# Finding the share of Ti replaced by Zr at which MgTi2O5 (Cmcm) reaches a given refractive index

At which share of Ti replaced by Zr does the refractive index of MgTi2O5 (Cmcm) come to 2.06, to within 0.01? We answer this question with PBEsol calculations in the unnamed plane-wave code. The search is restricted to the settings at which runs can be performed, namely 25, 50, 75 and 100 %.

We begin at 25 %, which yields 2.20. The first run was made at the extreme setting, and the value obtained is too high. Only settings on one side remain, so 50 % is taken next. It gives 2.12. Drawing a straight line through the two most recent points, we expect the target at roughly 69 %. The closest setting we can use is 75 %. It gives 2.06. This lies within the tolerance of the target, and the search ends here after three runs.